Among 9 crystals that contain silicon, we seek one with an elastic constant C12 of 144.8 GPa within 4.0 GPa. The calculations use PET-OMat-S as implemented in UPET, one candidate at a time. Previous calculations provide the formation energy for all candidates. The table below collects them.

| candidate | formation energy (eV/atom) |
|---|---|
| TaVSiC (R3m) | −0.4120 |
| Ti2TaSiC4 (P3m1) | −0.1114 |
| Co3PtSi3Ge (R3) | −0.4279 |
| Si7Ge2Pb (R3m) | 0.1585 |
| Co2Pt2SiGe (P-6m2) | −0.2554 |
| Si2Ge2Sn (R3m) | 0.0979 |
| Si11GeC2 (R3m) | 0.2467 |
| AlFe6Si (R-3m) | −0.2520 |
| TiNiSi2 (P4/mmm) | −0.5006 |

Among crystals that contain silicon, those with a higher formation energy mostly have a lower elastic constant C12, according to earlier results. The search uses this trend.

Our first candidate, TaVSiC, yields 128.4 GPa.

This falls short of the target. The next candidate has a lower formation energy. We choose Co3PtSi3Ge, with −0.4279 eV/atom, which yields 147.4 GPa.

It matches 144.8 GPa within the tolerance. The search ends after two runs.